Finding the strain along [0001] under uniaxial stress that gives Lu (hcp) the wanted electron–phonon coupling constant

The question here is which strain along [0001] under uniaxial stress gives Lu (hcp) an electron–phonon coupling constant of 0.621, within 0.005, and we settled it with r2SCAN calculations in the unnamed code. Calculations are available only at -2, -1, 0, +1 and +2 %, so the answer is limited to these settings.

The search began at +1 %, where the value is 0.688.

Since the value is too high and one run cannot tell which way to go, we checked +2 % as well and found 0.720.

The last two runs, joined by a straight line, suggest roughly -1.1 %, and the nearest setting we could use, -1 %, yields 0.635.

Since the value moved toward the target without reaching it, we went on to -2 %, which yields 0.621.

With this the target of 0.621 is met within the tolerance, and the search is complete.